At which thickness of a hydrogen-capped film with (110) faces does the electron affinity of SiGe (zinc blende) reach 3.19 eV, within 0.03 eV? Calculations with PBE+D2 in Quantum ESPRESSO can answer this. The crystal structures were relaxed beforehand with a different method, r2SCAN. Runs were possible at a fixed set of settings only. These were 3.9, 5.9, 7.9 and 9.8 Å.

A first calculation at 9.8 Å gives 3.42 eV. The first run sat at one end of the range of settings, and its value was too high. That leaves only settings on one side. The next run uses 7.9 Å. It gives 3.33 eV.

The change helped but fell short. A run further along, at 5.9 Å, gives 3.17 eV. The target is reached, and the search ends after three runs.